The question here is what biaxial strain in the (0001) plane brings the density of Sc2Ge2Te5 (P-3m1) to 5.59 g/cm³, to within 0.01 g/cm³. Calculations with rev-vdW-DF2 in VASP 6.6.1 answer it. For this check, the available settings are -1.6, -0.8, 0, +0.8 and +1.6 %, so the answer has to come from one of those.

Run 1 at 0 % comes out at 5.65 g/cm³. Stretching a crystal usually lowers its density. Given that the value is too high, +1.6 % is the sensible next setting, and it gives 5.53 g/cm³. The last two runs, joined by a straight line, hit the target at roughly +0.80 %. +0.8 % is the nearest setting I can use, and it gives 5.59 g/cm³. Close enough to the target of 5.59 g/cm³. Done after three runs.